# The biaxial strain in the (0001) plane at which Zn2Co3O8 (P6_3mc) reaches the wanted mean nearest-neighbour distance

The question was which biaxial strain in the (0001) plane brings the mean nearest-neighbour distance of Zn2Co3O8 (P6_3mc) to 1.8708 Å, give or take 0.0006 Å. I answered it with PBEsol runs in Quantum ESPRESSO. The calculations can only be done at -1, -0.5, 0, +0.5 and +1 %, so those are the values to pick from.

The first run, at 0 %, gave 1.8643 Å. The value so far is too low. We know that stretching a crystal usually moves its atoms apart. So I tried +1 % next. It gives 1.8707 Å. This lies within the tolerance of the target. The search took two runs.